**Searching crystals that contain arsenic for a wanted effective electron mass**

Among 13 crystals that contain arsenic, which one reaches an effective electron mass of 0.611 mₑ, within 0.020 mₑ? We calculate the effective electron mass with LDA in SIESTA, candidate by candidate. These calculations use structures that were relaxed with PBEsol.

For each candidate, earlier calculations provide the band gap. These values are collected below.

| candidate | structure | band gap (eV) |
|---|---|---|
| NaLiAs2Se4 | Cm | 0.521 |
| AlB3As4 | P-43m | 0.985 |
| Al2AsP | R3m | 1.286 |
| Al2GaIn2As2P3 | Pm | 0.646 |
| TaPb2AsO6 | Amm2 | 0.761 |
| Al2SbAs | Ima2 | 0.488 |
| Ga6SbAsP4 | Pm | 0.395 |
| Ca3Li3SbAsP | P-6 | 0.955 |
| Al2GaIn2As5 | Cm | 0.546 |
| AlGa5As6 | P3m1 | 0.502 |
| Al2InAs3 | I-4m2 | 0.969 |
| Al2InSbAs2 | I-4m2 | 0.638 |
| Li3AsO4 | Pmn2_1 | 4.057 |

The trend holds within crystals that contain arsenic. Earlier results link a larger band gap to a larger effective electron mass in most cases. So the band gap guides the choice.

Starting with TaPb2AsO6, we obtain 0.419 mₑ.

Too low. The next choice is AlB3As4, whose band gap is larger, at 0.985 eV. Its result is 0.318 mₑ.

AlB3As4 did not behave as the rule of thumb predicts. Its result is further from the target. The band gap is only part of the picture. We are below the target. We pick a crystal with a larger band gap. That is Al2AsP, with 1.286 eV, and it gives 0.314 mₑ.

The result for Al2AsP moved away from the target, against the rule of thumb. So the band gap is not all that counts. The search continues. We are below the target. We pick a crystal with a larger band gap. That is Li3AsO4, with 4.057 eV, and it gives 0.602 mₑ.

That crystal meets the target of 0.611 mₑ. The search ends after four runs.